Our task is to find, among 9 films that contain yttrium, a crystal whose electron affinity is 1.62 eV, within 0.05 eV. We use HSE06@PBE in GPAW 26.7.0 and calculate one candidate after another. Before these calculations, the crystal structures had been relaxed with a different method, PBE. Each candidate's band gap is known from earlier calculations, as shown in this table:

| candidate | crystal structure | film | band gap (eV) |
|---|---|---|---|
| Y2Si2SO6(110) | – | 11 Å, S at the surface | 5.421 |
| YNbO4(110) | C2/c | 4.8 Å | 5.787 |
| Y2SO2(11-20) | P-3m1 | 3.8 Å | 3.890 |
| YBiO3(11-20) | P3m1 | 3.8 Å | 4.677 |
| YAlGaN3(100) | P2_1 | 10.2 Å | 2.937 |
| LiYNCl(11-20) | R3m | 7.0 Å | 2.892 |
| YN(001) | rock salt | 14.7 Å | 1.320 |
| Y2Se2S(11-20) | P-6m2 | 6.6 Å | 1.364 |
| YZnAsO(100) | P4/nmm | 4.0 Å | 1.732 |

Earlier results for films that contain yttrium show that those with a larger band gap mostly have a smaller electron affinity. We use this to guide our choice. The first candidate is Y2Si2SO6(110), which gives 2.07 eV. Too high. So we look for a larger band gap and choose YNbO4(110), at 5.787 eV. Its result is 1.60 eV. That is the crystal we wanted. The search ends here.